### Selecting a crystal from the crystals that contain sodium by its mean nearest-neighbour distance

Calculations with GPAW at the r2SCAN level were carried out candidate by candidate to find which of 12 crystals that contain sodium has a mean nearest-neighbour distance of 2.347 Å within 0.040 Å. Each candidate's mean atomic mass, known in advance, is listed below.

\begin{tabular}{lrr}
\hline
candidate & structure & mean atomic mass (u) \\
\hline
Na4Mg4SbP3 & Cm & 33.66 \\
NaGaTe2 & I4/mcm & 86.98 \\
Na2Mg2SbP & Cm & 41.22 \\
NaScF4 & R-3m & 23.99 \\
Na2SrSiS4 & P-42\_1m & 36.24 \\
NaLiMg2F6 & Amm2 & 19.25 \\
NaMnBi & P4/nmm & 95.64 \\
NaGaTe2 & I-42d & 86.98 \\
NaLiS & P6\_3/mmc & 20.66 \\
K5NaSe3 & P-62m & 50.60 \\
KNa & CsCl type & 31.04 \\
K2NaYF6 & Fm-3m & 30.41 \\
\hline
\end{tabular}

For crystals that contain sodium, earlier results indicate that the mean nearest-neighbour distance is mostly larger where the mean atomic mass is higher. We use this to guide the choice. A first calculation for NaLiMg2F6 gives 2.015 Å. Since the result falls short of the target, we moved to a higher mean atomic mass and calculated Na2SrSiS4 (36.24 u), obtaining 2.393 Å. On a linear estimate from the two most recent results, the target corresponds to a mean atomic mass near 34.17 u. The closest remaining candidate is Na4Mg4SbP3, at 33.66 u. Its result is 2.683 Å. This result for Na4Mg4SbP3 goes against the rule of thumb, moving away from the target, and so the mean atomic mass cannot be all that matters. Being too high, this led us to a candidate with a lower mean atomic mass, namely NaScF4 (23.99 u), for which the calculation gives 2.124 Å. On a linear estimate, the target should be met at a mean atomic mass near 27.85 u. K2NaYF6, with a mean atomic mass of 30.41 u, is the nearest of the remaining crystals and gives 2.345 Å. After five runs, K2NaYF6 yields 2.345 Å, which satisfies the target.